Candidates for a target elastic constant C33 among crystals of the WC type

Objective: identify which of 12 crystals of the WC type has an elastic constant C33 of 323.5 GPa, within 10.0 GPa. The elastic constant C33 is calculated with PET-OMat-S in UPET 0.3.1, one candidate at a time. Known formation energies of the candidates, from earlier calculations, are as follows.

```
candidate  formation energy (eV/atom)
WGe                              0.24
CoCu                             0.15
MoP                             -0.68
CuIr                             0.11
TiCu                             0.09
TaN                             -1.20
TaP                             -0.92
WSi                             -0.06
ZrHf                             0.00
CoPt                            -0.03
TaAs                            -0.51
CuRh                             0.09
```

Among crystals of the WC type, formation energy and elastic constant C33 mostly move in opposite directions in earlier results: a higher formation energy goes with a lower elastic constant C33. The search uses this.

Candidate 1: WSi. Result: 351.5 GPa. Since the value exceeds the target, ZrHf is chosen next for its higher formation energy of 0.00 eV/atom. Result: 188.2 GPa. The result is below the target, so the next candidate has a lower formation energy: CoPt, at -0.03 eV/atom. It gives 329.9 GPa. This crystal is the one sought. The search is complete.